### Finding the strain along [0001] under uniaxial stress that gives TiZnO3 (R-3) a chosen volume per atom

At what strain along [0001] under uniaxial stress does the volume per atom of TiZnO3 (R-3) come to 10.353 Å³, give or take 0.008 Å³? This search answers the question with rigid-ion Morse calculations run in LAMMPS. Runs are available at 0, +0.75, +1.5 and +2.25 % and at no other settings.

Starting at +2.25 %, we get a result of 10.519 Å³. The value obtained so far is too high. Since stretching a crystal usually gives it more volume, the next run uses +1.5 %, which gives 10.463 Å³. A straight line through the last two runs reaches the target at about +0.03 %. The nearest available setting is 0 %, which gives 10.357 Å³. So 0 % is the setting we were looking for. It gives 10.357 Å³, close enough to 10.353 Å³.